Using PBE in Quantum ESPRESSO, we look for the biaxial strain in the (100) plane at which the maximum atomic spin moment of NbCrMo2N4 (P2/m) equals 1.437 μB to within 0.040 μB. Only the settings -1.5, 0, +1.5 and +3 % can be computed, and the search is restricted to these values.

We start at 0 % and obtain 0.732 μB. Too low so far. We need a second point to see the trend, and a run at +1.5 % gives 1.424 μB. Since this is within the tolerance, we stop here.